**Finding the thickness of a film with (11-20) faces that gives a target mean nearest-neighbour distance for NaSnP (P6_3mc)**

Question: at what thickness of a film with (11-20) faces does the mean nearest-neighbour distance of NaSnP (P6_3mc) reach 2.67 Å, within 0.01 Å? I answered this with r2SCAN calculations in the unnamed code. There are no runs outside 3.9, 5.9, 7.9 and 9.8 Å, so intermediate settings cannot be checked.

The initial calculation at 5.9 Å gives 2.63 Å.

Too low. With a single point the direction is unknown, so a second run at 7.9 Å: 2.64 Å.

That step went the right way but not far enough, so next is 9.8 Å: 2.66 Å.

This meets the target within the tolerance. Total: three runs.